Controlling the in-plane stress of Hf (hcp) by biaxial strain in the (10-10) plane

At what biaxial strain in the (10-10) plane does the in-plane stress of Hf (hcp) reach -2.83 GPa within 0.30 GPa? Runs with PET-OMAD-S in UPET settle this. Calculations are available only at -1.5, -0.75, +0.75 and +1.5 %, so the answer must be chosen from these settings.

At +0.75 %, the starting point, the result is 1.26 GPa. It is known that more stretching needs more tensile stress. The present value is too high, so the search moves to -0.75 % and obtains -1.38 GPa.

A linear estimate places the target at about -1.57 %. At -1.5 %, the nearest available setting, the result is -2.76 GPa. The target of -2.83 GPa is thereby reached within the tolerance, after three runs in total.

For reference, the runs described above are listed below in the order of execution.

```
strain (%)	in-plane stress (GPa)
0.75	1.26
-0.75	-1.38
-1.5	-2.76
```